The task is to find the pressure at which SiC (R3m) has a lattice parameter a of 2.9992 Å, to within 0.0002 Å. The answer is sought through Tersoff calculations in LAMMPS 22 Jul 2025. Only the settings 0, 5, 10 and 20 GPa may be used for the runs.

The search begins at 5 GPa, which gives 3.0061 Å. It is known that pressure usually shortens the lattice parameters. With the current value too high, the appropriate next setting is therefore 10 GPa, giving 2.9996 Å. Further along in the same direction, at 20 GPa, the result is 2.9986 Å. The target of 2.9992 Å lies between the results for 10 GPa and 20 GPa, which are neighbouring settings, but neither falls within the tolerance. The closer of the two is 10 GPa, at 2.9996 Å. A linear interpolation between them reaches the target at about 14.0 GPa.